Which of 12 crystals of the CsCl type has a maximum zone-centre phonon frequency without LO shift of 231 cm⁻¹, within 6 cm⁻¹? Candidates are calculated one at a time, using LDA in VASP. Earlier calculations give the mean nearest-neighbour distance of each candidate:

```
candidate	mean nearest-neighbour distance (Å)
ZrRu	2.7818
AlNi	2.4571
CoRh	2.4943
MnRh	2.5580
ZrCu	2.7684
HfRu	2.7544
TaRu	2.7047
NbV	2.6939
VMo	2.6117
NaI	3.3908
TiRu	2.6187
ZnCu	2.4917
```

Earlier results cover crystals of the CsCl type. In these, the maximum zone-centre phonon frequency without LO shift is mostly lower where the mean nearest-neighbour distance is larger. The search uses this as a guide.

The first candidate is VMo. Its maximum zone-centre phonon frequency without LO shift comes out at 305 cm⁻¹. The result is too high. Next is ZrRu, with a larger mean nearest-neighbour distance (2.7818 Å). It gives 194 cm⁻¹. The linear estimate calls for a mean nearest-neighbour distance near 2.7251 Å. The closest remaining candidate is TaRu, with 2.7047 Å. The result is 144 cm⁻¹. The rule of thumb fails for TaRu. The result moved away from the target. The mean nearest-neighbour distance is only a partial guide. To bring the value up, TiRu is chosen for its smaller mean nearest-neighbour distance of 2.6187 Å. It yields 233 cm⁻¹. This crystal fits the requirement. No further candidates are needed.